The aim is to find which of 9 crystals that contain carbon has a density of 2.20 g/cm³, within 0.30 g/cm³. The density is calculated with r2SCAN+rVV10 in VASP, one candidate at a time. The candidates, with their known mean atomic mass:

```
candidate           mean atomic mass (u)
NbC (rock salt)                    52.46
ZrC (rock salt)                    51.62
ZrC (NiAs type)                    51.62
H4C (I-43m)                         3.21
H4C (I-42m)                         3.21
H4C (P-42_1c)                       3.21
WC (WC type)                       97.93
CeCr2Si2C (P4/mmm)                 52.05
Be3C (I4/mmm)                       9.76
```

The choice is guided by earlier results for crystals that contain carbon: where the mean atomic mass is higher, the density is mostly higher as well.

CeCr2Si2C comes first and gives 6.16 g/cm³.

This is too high, so a crystal with a lower mean atomic mass is next: Be3C, at 9.76 u. It gives 2.33 g/cm³.

The result meets the target of 2.20 g/cm³ within tolerance, and the search ends with this crystal after two runs.